The question is which pressure brings the density of Li2InSn (Heusler) to 5.49 g/cm³, within 0.05 g/cm³. Calculations with PBEsol in GPAW 26.7.0 answer it. The set of possible settings is limited to 0, 2, 4, 6 and 8 GPa.

The first run, at 4 GPa, gives 5.85 g/cm³.

The value so far is too high. It is known that pressure raises the density. This points to 0 GPa. The run there gave 5.38 g/cm³.

One result is above the target, the other below: at 0 GPa and 4 GPa. The next run, at 2 GPa, lies between them. It yields 5.63 g/cm³.

The results for 0 GPa and 2 GPa straddle 5.49 g/cm³. These settings are neighbours. Neither result is close enough. 0 GPa gives the nearest value, 5.38 g/cm³. A straight line between the two results meets the target near 0.9 GPa.